Biaxial strain in the (100) plane and the volume per atom of Ta3VO10 (Pm)

Target: a volume per atom of 13.183 Å³ ± 0.020 Å³ for Ta3VO10 (Pm), by adjusting the biaxial strain in the (100) plane. Calculations: PET-MAD-S 1.6, UPET. Runs are restricted to -1.5, -0.75, 0, +0.75 and +1.5 %, and no other settings can be requested.

A first run at 0 % yields 13.365 Å³. So far the result is too high. It is known that stretching a crystal usually gives it more volume, so -1.5 % is the next setting to try. It gives 13.108 Å³.

A straight line through the last two runs reaches the target at about -1.06 %. The nearest available setting is -0.75 %, which gives 13.231 Å³. Neither -1.5 % nor -0.75 % gives a result within the tolerance, although the target 13.183 Å³ lies between them and no setting lies in between. Of the two, -0.75 % is closer, with 13.231 Å³. A linear estimate places the target at about -1.04 %.